For TaWMo2 (P2/m), the biaxial strain in the (001) plane is varied until the in-plane stress reaches -7.13 GPa within 0.90 GPa. Each run is an EAM calculation in LAMMPS 22 Jul 2025. Results are available for -2, -1, +1 and +2 %, and nowhere in between.

The first run, at +2 %, gives 8.37 GPa. So far the result is too high, and more stretching needs more tensile stress. This points to +1 % as the next setting. It gives 4.32 GPa. By a linear estimate from the last two runs, the target lies at about -1.8 %. Running at -2 %, the nearest available setting, gives -9.29 GPa. With the target somewhere between -2 % and +1 %, the next choice is -1 %, which gives -4.56 GPa. Although the target of -7.13 GPa lies between the results for -2 % and -1 %, no available setting reaches it within the tolerance. These two settings are neighbours. The closest result belongs to -2 %, at -9.29 GPa, and interpolating linearly gives about -1.5 % for the target.